**Searching crystals of space group Pmm2 that contain sulfur for a target density**

Target: a density of 5.23 g/cm³, within 0.10 g/cm³. The candidates are 11 crystals of space group Pmm2 that contain sulfur. Their density is calculated one by one with MACE-MPA-0 in MACE 0.3.16. Each candidate's mean atomic mass is given in the following table.

```json
[
  {"candidate": "MnCd3S4", "mean atomic mass (u)": 65},
  {"candidate": "SnPbSeS", "mean atomic mass (u)": 109},
  {"candidate": "Zn6Te2SeS3", "mean atomic mass (u)": 69},
  {"candidate": "Hg2Sn2TeSeS2", "mean atomic mass (u)": 114},
  {"candidate": "ZrWS2", "mean atomic mass (u)": 85},
  {"candidate": "VCuSeS", "mean atomic mass (u)": 56},
  {"candidate": "Ba2Ge2SO5", "mean atomic mass (u)": 53},
  {"candidate": "CdCuSeS", "mean atomic mass (u)": 72},
  {"candidate": "Pb2SeS", "mean atomic mass (u)": 131},
  {"candidate": "Zr4SO7", "mean atomic mass (u)": 42},
  {"candidate": "MgPbSeS", "mean atomic mass (u)": 86}
]
```

The candidates are crystals of space group Pmm2 that contain sulfur. For such crystals of space group Pmm2 that contain sulfur, earlier results link a higher mean atomic mass with a higher density in most cases. The choice relies on this link.

First candidate: ZrWS2. The calculation gives 8.83 g/cm³. The result is too high. Next comes Zr4SO7, with a lower mean atomic mass of 42 u. Its value is 5.25 g/cm³. The match is found. The search ends here, after two runs.